Which share of Si replaced by Pb gives Si3GeSnC3 (Pmm2) the wanted transverse speed of sound

I looked for the share of Si replaced by Pb that brings the transverse speed of sound of Si3GeSnC3 (Pmm2) to 2.52 km/s, within 0.08 km/s, using MACE-MPA-0 in MACE and trying one setting after another. Runs are possible only at 0, 33.3, 66.7 and 100 %, so that is the set of settings to choose from.

The first setting was 0 %, with a result of 3.65 km/s. With the first run at the very end of the range and its value too high, there was just one direction left to go. 66.7 % came next and gave 2.14 km/s. I then tried 33.3 %, between 0 % and 66.7 %, since the target lies between the results at those two settings. The result was 2.57 km/s. Since this lies within the tolerance, the search was complete after three runs.